Using PET-OMat-S in UPET 0.3.1, we look for the strain along [001] under uniaxial stress at which the mean nearest-neighbour distance of YC2 (I4/mmm) equals 1.671 Å to within 0.002 Å. For this question the available settings are -3, -2, -1 and 0 %. Intermediate values cannot be run.

We start at -3 % and obtain 1.648 Å. The result so far is too low, and stretching a crystal usually moves its atoms apart. On that basis the search continues with -1 %, which returns 1.672 Å. That is close enough to the target of 1.671 Å, and the search stops after two runs. An interpolation between the runs suggests that exactly 1.671 Å lies at about -1.08 %.